For W3MoSe8 (Pmm2), the strain along [010] under uniaxial stress is varied until the density comes within 0.02 g/cm³ of 8.65 g/cm³. All runs use PET-OMat-S+D3(BJ) in UPET. The settings that can be computed are -3, -1.5, 0, +1.5 and +3 %.

The first calculation is done at 0 %. It gives 8.88 g/cm³. The value so far is too high. It is known that stretching a crystal usually lowers its density. The next setting is therefore +1.5 %. It gives 8.77 g/cm³.

The next setting comes from a straight line through the last two runs, which gives about +3.1 %. The nearest available choice is +3 %. The run there gives 8.65 g/cm³. The result meets the target within the tolerance. No further runs are needed.